An elastic constant C12 of 172.2 GPa, within 5.0 GPa, is looked for among 9 crystals that contain chromium. Candidates are calculated singly with SevenNet-l3i5 in SevenNet 0.13.0.

From earlier calculations, the following values of mean nearest-neighbour distance are available for the candidates:

| candidate | mean nearest-neighbour distance (Å) |
|---|---|
| ZrHfCrN3 (P3m1) | 2.171 |
| Rb2NaCrF6 (Fm-3m) | 2.212 |
| Cr3NiBi4 (P-3m1) | 2.827 |
| Ti4Cr2AlSn (R-3m) | 2.651 |
| Cr2CoPb (Heusler) | 2.706 |
| Cr6CoRuN2 (P4/mmm) | 2.040 |
| CrMo3N4 (P-3m1) | 2.148 |
| TiCrC2 (R-3m) | 2.083 |
| TiCrNi2Sb2 (R3m) | 2.564 |

Previous calculations on crystals that contain chromium mostly show a lower elastic constant C12 for those with a larger mean nearest-neighbour distance. The search was guided accordingly.

First, Rb2NaCrF6 is tried, giving 22.7 GPa. With the result below the target, TiCrC2 is calculated next, as its mean nearest-neighbour distance of 2.083 Å is smaller. This yields 171.7 GPa. This crystal matches the target of 172.2 GPa within the tolerance and is taken as the result of the search.